Here is how I searched 10 crystals of three elements for a band gap of 1.4 eV, to within 0.2 eV. Each candidate was calculated separately with WC in GPAW. Here is the formation energy for each candidate, taken from earlier calculations:

| candidate | formation energy (eV/atom) |
|---|---|
| TiGeO3 (cubic perovskite) | -2.0496 |
| Al2CdS4 (spinel) | -1.0249 |
| Mg2PdPt (Heusler) | -0.7767 |
| CdSnSb2 (I-42d) | 0.0047 |
| SrMgF4 (P4/mmm) | -3.5645 |
| Ag4TeS5 (I4/m) | -0.0351 |
| YCrGe3 (P6_3/mmc) | -0.4150 |
| CaZnO2 (R3m) | -2.0558 |
| HfZnO3 (R-3) | -2.6059 |
| ZrCo6Si6 (P6/mmm) | -0.6577 |

Earlier results for crystals of three elements show that those with a higher formation energy mostly have a smaller band gap, so I used that to guide my choice.

I began with Ag4TeS5 and found a band gap of 0.0 eV.

Too low. Next I took Mg2PdPt, whose formation energy is lower (-0.7767 eV/atom), and got 0.0 eV.

That was too low. I tried CaZnO2 next, with a formation energy of -2.0558 eV/atom, which is lower, and found 1.5 eV.

That makes this the crystal I was after, matching 1.4 eV closely enough.